The question is which biaxial strain in the (0001) plane brings the density of ReMoSe2S2 (P-6m2) to 7.790 g/cm³, within 0.020 g/cm³. Runs with PBE+D3(BJ) in GPAW 26.7.0 are used to find it. The available runs cover the settings 0, +1.2, +2.4 and +3.6 %. No other setting can be run.

The initial setting is +3.6 %. It gives 7.472 g/cm³. It is known that stretching a crystal usually lowers its density. With the current value too low, this fixes the side on which the next setting lies. The run at +2.4 % gave 7.573 g/cm³.

A linear estimate puts the target at roughly -0.2 %. The nearest setting, 0 %, gives 7.781 g/cm³. This value is within the tolerance. The search ends after three runs.